# Matching a set volume per atom for TiSiC2 (P6_3mc) by varying the biaxial strain in the (0001) plane

The volume per atom of TiSiC2 (P6_3mc) is calculated at several values of biaxial strain in the (0001) plane with PBEsol in GPAW 26.7.0, until it reaches 11.40 Å³ to within 0.02 Å³. The settings open to calculation are limited to -1.5, 0, +1.5 and +3 %.

A first run at 0 % yields 11.59 Å³. At this stage the result is too high. It is known that stretching a crystal usually gives it more volume, so the search moved to -1.5 %, which gave 11.41 Å³. This meets the target within the tolerance, so the search is complete after two runs.